### Search over biaxial strain in the (100) plane for a prescribed density in Mn2FeNi (P4/mmm)

The aim is to find the biaxial strain in the (100) plane at which the density of Mn2FeNi (P4/mmm) equals 8.993 g/cm³ to within 0.006 g/cm³. Calculations were performed with PET-MAD-S 1.6 in UPET. The computed settings are restricted to 0, +0.5, +1 and +1.5 %.

The initial calculation at 0 % yields 9.073 g/cm³. The result is too high. The side of the next step is fixed by the fact that stretching a crystal usually lowers its density, and the run at +0.5 % gave 9.033 g/cm³.

A straight line through the last two runs reaches the target at about +1.00 %. The nearest available setting is +1 %, which gives 8.995 g/cm³. With this result inside the tolerance, the search is complete. It required three runs.

All runs are summarized in the table below, in the sequence in which they were carried out.

```
strain (%)  density (g/cm³)
0                     9.073
0.5                   9.033
1                     8.995
```